**A survey of crystals of three elements in search of a wanted formation energy**

Which of 11 crystals of three elements has a formation energy of −0.53 eV/atom, within 0.02 eV/atom? We answer this by calculating candidates one by one with PBE in VASP.

The table below lists the mean nearest-neighbour distance of each candidate, taken from earlier calculations.

```
candidate  structure  mean nearest-neighbour distance (Å)
TiWSe5          I4mm                               2.3990
AgAu3Pd4        C2/m                               2.8472
HfTaO4        P2_1/c                               2.0520
NiCuSn2         Pnnm                               2.6095
ZnAl4Pd         I422                               2.6220
CoNiPt          Imm2                               2.5712
TaMnP2         P-3m1                               2.3951
AlIn5P6         P3m1                               2.5238
Hg2PBr          P3m1                               2.7332
Al4As3P           Cm                               2.4344
CrAl10W         P312                               2.7175
```

Since earlier results for crystals of three elements show that a larger mean nearest-neighbour distance mostly goes with a higher formation energy, this trend serves as a guide in the search.

1. Starting with TaMnP2, we obtain −0.69 eV/atom.
2. That falls short, so a crystal with a larger mean nearest-neighbour distance is next. For Al4As3P, with a mean nearest-neighbour distance of 2.4344 Å, we find −0.52 eV/atom.

The result agrees with −0.53 eV/atom within the tolerance, so this is the crystal that was sought.